One candidate at a time, the elastic constant C11 of 10 crystals that contain barium is calculated with PBE in VASP until one comes to 89 GPa within 6 GPa.

The table sets out the mean nearest-neighbour distance of every candidate, as known from earlier calculations.

```
candidate,structure,mean nearest-neighbour distance (Å)
BaSe,rock salt,3.3425
BaPbSO6,F-43m,1.8964
Ba2CaMoO6,I4/m,2.1473
Ba2SrO3,P-3m1,2.7229
BaCa2AsP,P4mm,2.8769
Ba2PbO4,I4/mmm,2.3054
Ba4Se3O,Pm-3m,3.2368
Ba2BiSbO6,Fm-3m,2.2604
Ba2TiSnO6,Fm-3m,2.1936
BaCd2As2,P-3m1,2.8943
```

Among crystals that contain barium, a larger mean nearest-neighbour distance has mostly gone with a lower elastic constant C11 in earlier results. The choice follows this. A first calculation, for Ba2TiSnO6, gives 262 GPa. As the value is above the target, BaSe is chosen next for its larger mean nearest-neighbour distance of 3.3425 Å. It yields 80 GPa. Drawing a straight line through the last two points gives a mean nearest-neighbour distance of roughly 3.2857 Å. Nearest among the rest is Ba4Se3O (3.2368 Å), yielding 85 GPa. The result is close enough to the target, and the search among crystals stops here.